The question is which of 10 crystals that contain nitrogen has a minimum direct gap of 2.5 eV, within 0.1 eV. The minimum direct gap is calculated with HSE06 in VASP, one candidate at a time. The crystal structures had been relaxed with PBEsol before these calculations. Below is the mean atomic mass of each candidate, which is already known.

| candidate | structure | mean atomic mass (u) |
|---|---|---|
| ScN | zinc blende | 29.5 |
| YAl2InN4 | R3m | 39.2 |
| ScAl2In3N6 | P31m | 44.0 |
| Si5GeN8 | Cc | 23.2 |
| Sc5AlN6 | P-6m2 | 28.0 |
| Sc2AlN3 | P-3m1 | 26.5 |
| Al2In2PN3 | Cm | 44.6 |
| Si2GeN4 | R3m | 26.4 |
| Sc2TiN2O2 | P-6m2 | 28.3 |
| ScGa2InN4 | P3m1 | 44.4 |

In earlier results for crystals that contain nitrogen, the minimum direct gap was mostly smaller where the mean atomic mass was higher. I took this as the guide for the search.

The first candidate is Si5GeN8, with a minimum direct gap of 5.9 eV.

Too high. I moved to a higher mean atomic mass with Al2In2PN3 (44.6 u), which gives 0.6 eV.

A linear estimate through the last two results puts the mean atomic mass at about 36.9 u. The nearest remaining crystal, YAl2InN4 at 39.2 u, gives 3.0 eV.

The result is above the target, so I took ScAl2In3N6, with a higher mean atomic mass of 44.0 u. It gives 2.5 eV.

So this crystal is the one that was wanted, and no further candidates need to be checked.